Among 13 crystals of space group Cmmm, we look for one with a Young's modulus of 297.33 GPa within 10.00 GPa. The Young's modulus is calculated for one candidate at a time with PET-OMat-S in UPET. For each candidate, the mean nearest-neighbour distance has been calculated before. These values are summarised in the table that follows.

```
candidate  mean nearest-neighbour distance (Å)
MnGeO4                                   1.905
Ir3RuSi8                                 2.464
Hf2TiVN4                                 2.190
CaAg2Pt3                                 2.762
Y2MgNiCu                                 2.755
VNi3Si8                                  2.363
ZrHfV2N4                                 2.185
W2SO9                                    1.789
Y2MgCdNi                                 2.838
NaCoF4                                   1.966
Ge3SnS4                                  2.737
W2MoO9                                   1.920
Al6CoRh5                                 2.555
```

Earlier results for crystals of space group Cmmm show that those with a larger mean nearest-neighbour distance mostly have a lower Young's modulus. This guides the choice among the candidates.

1. The first candidate is Ir3RuSi8, with a Young's modulus of 128.62 GPa.
2. Too low a result calls for a smaller mean nearest-neighbour distance. The candidate MnGeO4, at 1.905 Å, gives 176.90 GPa.
3. Since the value is too low, W2SO9 is taken next for its smaller mean nearest-neighbour distance of 1.789 Å. The result is 290.73 GPa.

This crystal meets the target within the tolerance. The search is complete.